Among 14 crystals of space group Imm2 that contain selenium, a crystal is sought whose mean nearest-neighbour distance is 2.4934 Å, within 0.0100 Å. Each candidate is calculated in turn with PBEsol, using Quantum ESPRESSO 7.5.

The mean atomic mass is already known for each candidate and is listed below.

| candidate | mean atomic mass (u) |
|---|---|
| CdHg2Se3 | 125.1 |
| Zn3CdHgSe5 | 90.4 |
| Zn2CdSe2S | 72.2 |
| In2Se3 | 93.3 |
| Zr8Te3SeN8 | 65.2 |
| Zn2BeSe2S | 55.0 |
| Ga2SeS2 | 56.5 |
| MgZn2Se2S | 57.5 |
| MgCd2Se3 | 81.0 |
| Al2SeS2 | 39.4 |
| Cu2GeSe3 | 72.8 |
| ZnCd2SeS2 | 72.2 |
| Zn5TeSe3S | 72.3 |
| MgCd2SeS2 | 65.4 |

Earlier results for crystals of space group Imm2 that contain selenium show that those with a higher mean atomic mass mostly have a larger mean nearest-neighbour distance. This guides the choice of candidates.

The search begins with Al2SeS2. Its mean nearest-neighbour distance is calculated as 2.3054 Å.

This is too low, so a crystal with a higher mean atomic mass is taken next: Cu2GeSe3, whose mean atomic mass is 72.8 u. It gives 2.3702 Å.

The value lies below the target. The next candidate has a higher mean atomic mass: In2Se3, at 93.3 u, which gives 2.5648 Å.

Drawing a straight line through the two latest results gives a mean atomic mass of about 85.8 u. Zn3CdHgSe5, with 90.4 u, is closest among those left and yields 2.4872 Å.

This lies within the tolerance of the target, and the crystal is the one looked for. The search ends after four runs.